Which of 10 crystals that contain zirconium has a volume per atom of 10.5 Å³, within 0.5 Å³? To answer this, PET-OMat-S+D3(BJ) calculations in UPET were run for one candidate at a time.

Each candidate's mean atomic mass was available in advance and is tabulated here.

```
candidate   structure  mean atomic mass (u)
ZrSn3Se5S3         Pm                    78
ZrPtS4           P2/m                    69
ZrHfSe2S2        P3m1                    82
Sr2ZrTiO6      P4/mmm                    41
ZrTiCo2Bi2      P-4m2                   112
ZrSe2          P2_1/c                    83
ZrSi5N8           I-4                    25
ZrBr4            P2/c                    82
Zr2HfSeS5        P3m1                    67
ZrTi2VO8           Cm                    30
```

Among crystals that contain zirconium, a higher mean atomic mass had mostly gone with a larger volume per atom in earlier results. The search used this as a guide, within crystals that contain zirconium only.

The first candidate was ZrSe2, with a calculated volume per atom of 22.5 Å³. Too high. A lower mean atomic mass was sought, and ZrTi2VO8, at 30 u, gave 12.7 Å³. Above target, so the search moved to a lower mean atomic mass: ZrSi5N8 (25 u) gave 10.5 Å³. It matched 10.5 Å³ within the tolerance, which identified it as the crystal looked for. The search took three runs.